The aim is to find, among 11 films that contain mercury, one with an electron affinity of 3.62 eV (tolerance 0.05 eV). Candidates are calculated one by one using PBE+D3(BJ) in CP2K. Before these calculations, all geometries had been optimised using PBEsol.

The table below lists the band gap of each candidate, taken from earlier calculations.

| candidate | crystal structure | film | band gap (eV) |
|---|---|---|---|
| Zn3HgS4(11-20) | P3m1 | 3.9 Å | 2.558 |
| HgZnTe2(11-20) | R3m | 6.7 Å | 1.124 |
| ZnCd3HgTe5(010) | Cm | 6.8 Å | 1.423 |
| Hg2SeS(11-20) | P3m1 | 8.5 Å | 0.924 |
| Zn2HgSe3(100) | Imm2 | 8.2 Å | 1.337 |
| K2HgO2(100) | I4/mmm | 3.9 Å | 1.830 |
| Cd2HgSeS2(11-20) | P3m1 | 6.3 Å | 1.422 |
| Mg5Zn3Hg2O10(11-20) | – | 8 Å, Hg at the surface | 1.694 |
| Hg5Te4Se(010) | Cm | 4.6 Å | 1.472 |
| ZnCdHgTe3(11-20) | P3m1 | 4.5 Å | 2.119 |
| Hg2TeSe(11-20) | P3m1 | 6.7 Å | 1.259 |

For films that contain mercury, earlier results link a larger band gap to a smaller electron affinity in most cases, so candidates were chosen with this in mind. A first calculation for Hg2SeS(11-20) returns 4.57 eV. As the result exceeds the target, the next candidate has a larger band gap. Cd2HgSeS2(11-20) (1.422 eV) yields 4.20 eV. Taking the last two results as points on a straight line places the target at a band gap near 2.203 eV. With 2.119 eV, ZnCdHgTe3(11-20) is the nearest remaining candidate. It gives 3.07 eV. Draw a straight line through the last two results. It reaches the target near a band gap of 1.780 eV. The closest remaining candidate is K2HgO2(100) (1.830 eV), and it gives 0.91 eV. Contrary to the rule of thumb, K2HgO2(100) ended up further from the target. Evidently band gap is not all that counts. The search goes on. As the result falls short of the target, the next candidate has a smaller band gap. ZnCd3HgTe5(010) (1.423 eV) yields 3.65 eV. As this is close enough to the target of 3.62 eV, no further crystals were examined.